The question for this part of the work was at what share of Cd replaced by Sr the lattice parameter a of CdO (rock salt) comes to 4.9208 Å, within 0.0200 Å. We answered it with PBEsol calculations in VASP. Only the settings 0, 25, 50, 75 and 100 % were available for runs, and no values between them have been computed.

We began at 75 % and obtained 5.0339 Å. The result lay too high. To learn which way to move, we ran a second calculation at 100 %, giving 5.1340 Å. The last two runs, joined by a straight line, point to about 47 %. At 50 %, the nearest setting we could use, the calculation gave 4.9267 Å. The result matches the target of 4.9208 Å within the tolerance, and with three runs made the search was finished.